**Tuning the density of YTaSi2O8 (I-4m2) through the strain along [100] under uniaxial stress**

The question is at what strain along [100] under uniaxial stress the density of YTaSi2O8 (I-4m2) equals 5.49 g/cm³, give or take 0.01 g/cm³. Each run is a PBE calculation in VASP. The available settings are -2, -1, 0, +1 and +2 %, and no others.

At +1 %, the result is 5.53 g/cm³.
The value so far is too high. Since stretching a crystal usually lowers its density, the next setting to try is +2 %. It gives 5.49 g/cm³.
That is within the tolerance, so the search stops here.